Calculations with PET-OMat-S, run in UPET 0.3.1, are used to locate the strain along [100] under uniaxial stress at which the transverse strain of Zn2CdSe2S (Cm) comes to 0.235 %, with a tolerance of 0.030 %. Calculations are available at -1, -0.5, +0.5 and +1 % and at no other settings.

A first calculation is made at +1 % and returns -0.271 %. With the current result too low, the next step follows from the fact that a crystal that is stretched in one direction usually shrinks across it. That step is -0.5 %, and its value is 0.121 %. Fitting a straight line to the last two runs gives an estimate of about -0.94 % for the target. With -1 % as the nearest available setting, the result is 0.255 %. This lies within the tolerance of the target, and the search ends after three runs.

In the table below, the runs are listed once more, in the order in which they were performed.

<table>
<tr><th>strain (%)</th><th>transverse strain (%)</th></tr>
<tr><td>1</td><td>-0.271</td></tr>
<tr><td>-0.5</td><td>0.121</td></tr>
<tr><td>-1</td><td>0.255</td></tr>
</table>